Among 13 crystals that contain aluminium, the goal is a shear modulus of 48.89 GPa, within 2.00 GPa. Candidates are calculated individually with rVV10 using the unnamed plane-wave code.

The mean nearest-neighbour distance values below come from earlier calculations, one for each candidate.

| candidate | structure | mean nearest-neighbour distance (Å) |
|---|---|---|
| Al4Si4TeS3 | Pm | 2.38 |
| Al2Se5 | C2/m | 2.45 |
| BaAlSiH | P3m1 | 2.15 |
| AlGa2B2N5 | Imm2 | 1.71 |
| CaAlSiH | P3m1 | 2.09 |
| Al2PN | P-6m2 | 2.11 |
| AlB5N6 | P-62m | 1.49 |
| Al4Si4Te3S | Pm | 2.47 |
| AlSnTe3 | P-31m | 2.83 |
| AlGeTe3 | P-31m | 2.65 |
| ZnAlGaSiAs4 | I-4 | 2.44 |
| ZnAl2SiAs4 | I-42m | 2.44 |
| Al2Si2TeS | P2/m | 2.41 |

Earlier results show that, for crystals that contain aluminium, those with a larger mean nearest-neighbour distance mostly have a lower shear modulus. The choice of candidates follows this.

First up is Al2Si2TeS, and its shear modulus is 16.98 GPa. The value is below the target. A crystal with a smaller mean nearest-neighbour distance is needed, so I took Al2PN (mean nearest-neighbour distance of 2.11 Å), and it gives 17.45 GPa. Too low, so the next choice is AlGa2B2N5, whose mean nearest-neighbour distance is smaller at 1.71 Å. The result is 142.57 GPa. A linear estimate based on the last two results points to a mean nearest-neighbour distance of around 2.01 Å. I took CaAlSiH, whose mean nearest-neighbour distance of 2.09 Å is closest, and got 38.21 GPa. At this point there is nothing left to try. The rule we used, together with the values already in hand, puts the mean nearest-neighbour distance of the wanted crystal between 1.71 Å and 2.09 Å, with 48.89 GPa as the aim. None of the untried candidates has a value in that range. For reference, CaAlSiH came closest at 38.21 GPa.